At which biaxial strain in the (10-10) plane does the density of Ti2SiC (R-3m) come to 4.115 g/cm³, within 0.006 g/cm³? This is determined with RPBE in SIESTA 5.4.2. Calculations are available for -0.75, 0, +0.75 and +1.5 % only.

The first calculation, at 0 %, results in 4.200 g/cm³.

The result is too high, and stretching a crystal usually lowers its density. The next setting is therefore +0.75 %, for which 4.157 g/cm³ is obtained.

A straight line through the last two runs reaches the target at about +1.48 %. The nearest available setting, +1.5 %, gives 4.114 g/cm³.

This is within the tolerance, and the search is ended.